# Setting biaxial strain in the (0001) plane so that PdTe (NiAs type) has the wanted volume per atom

PBEsol calculations in the unnamed code are used to find the biaxial strain in the (0001) plane at which PdTe (NiAs type) has a volume per atom of 21.37 Å³, to within 0.02 Å³. The available settings are -0.75, 0, +0.75 and +1.5 %, and no runs can be made at other values.

Initial setting +0.75 % gives 21.19 Å³. So far the result is too low. Because stretching a crystal usually gives it more volume, the search moves to +1.5 %. The result there is 21.36 Å³. Result at +1.5 %: 21.36 Å³, which meets the target.